The question is at which biaxial strain in the (10-10) plane the density of BN (wurtzite) reaches 3.39 g/cm³, to within 0.01 g/cm³. We answer it by calculation with PET-OMat-S in UPET 0.3.1. It is worth stating the constraint explicitly: the only settings available for runs are -2, -1, 0, +1 and +2 %.

Starting at +2 %, we find 3.33 g/cm³. The value so far is too low. Since stretching a crystal usually lowers its density, the next setting should lie on the side this indicates, and so we take 0 %, which gives 3.46 g/cm³. A straight line through the last two runs reaches the target at about +1.1 %. The nearest available setting is +1 %, and it gives 3.39 g/cm³. This result is within the tolerance, so the search is finished.

Set out in sequence, the runs just described are as follows.

```
strain (%)  density (g/cm³)
2                      3.33
0                      3.46
1                      3.39
```